## Crystals of space group Pm: selection by effective electron mass

Search across 12 crystals of space group Pm. Target effective electron mass: 0.12 mₑ ± 0.03 mₑ. Each candidate is run with PBEsol in VASP 6.6.1.

Earlier calculations supply band gap for all candidates, listed below.

\begin{tabular}{lr}
\hline
candidate & band gap (eV) \\
\hline
ZnCd3SeS3 & 1.092 \\
In4TeS3 & 0.408 \\
Al4SeS3 & 1.661 \\
K2NaTaNb2O9 & 1.945 \\
BaCdC2S2N2Cl2 & 2.477 \\
Mg6TeSe3S2 & 1.702 \\
Na8Tl2Br2Cl3F5 & 1.486 \\
Zn3Cd3Te4Se2 & 0.331 \\
Cs2AsPH4O8 & 4.231 \\
Ag3AuHg4Te4I4 & 0.832 \\
Zn6Cd2TeSeS6 & 0.554 \\
Y2Tl2S3O & 1.244 \\
\hline
\end{tabular}

Earlier results on crystals of space group Pm show a trend: where band gap is larger, effective electron mass is mostly larger. Candidates are chosen with this in mind.

The first crystal calculated is Ag3AuHg4Te4I4, with an effective electron mass of 0.22 mₑ. This is too high, so a crystal with a smaller band gap comes next: Zn6Cd2TeSeS6, whose band gap is 0.554 eV. It gives 0.13 mₑ. Target met. This crystal ends the search after two runs.